**Search for the biaxial strain in the (001) plane that gives ZrHfO4 (P-4m2) the wanted density**

Using MACE with MACE-MPA-0, a series of runs for ZrHfO4 (P-4m2) was made to locate the biaxial strain in the (001) plane that gives a density of 8.06 g/cm³ to within 0.01 g/cm³. Only the settings -1.5, -1, -0.5 and 0 % were accessible in the calculations.

Starting at −1.5 %, the calculation yields 8.19 g/cm³. The value obtained so far is too high. Since stretching a crystal usually lowers its density, the next run uses −1 %, which gives 8.13 g/cm³. A linear estimate from the last two points puts the target near −0.42 %, so the next run is at −0.5 %, the closest available setting. It yields 8.07 g/cm³. With this value inside the tolerance, the search is complete.